Here the biaxial strain in the (0001) plane is varied until the maximum zone-centre phonon frequency without LO shift of TaSe2 (CdI2 type) comes to 270.48 cm⁻¹, allowing 0.40 cm⁻¹ either way. Each run is a PBE+D3(BJ) calculation in VASP. Of all the settings one might want, only -2.25, -1.5, -0.75 and 0 % can actually be computed.

A first run at 0 % comes out at 267.93 cm⁻¹. At an end of the range, the first value was too low. There is nothing further out to try, so the search steps inward to -1.5 %, where the value is 273.40 cm⁻¹.

A linear estimate based on the last two runs suggests -0.70 %. The closest setting is -0.75 %, and the calculation there gives 270.67 cm⁻¹. This result is close enough to 270.48 cm⁻¹, and the search ends after three runs.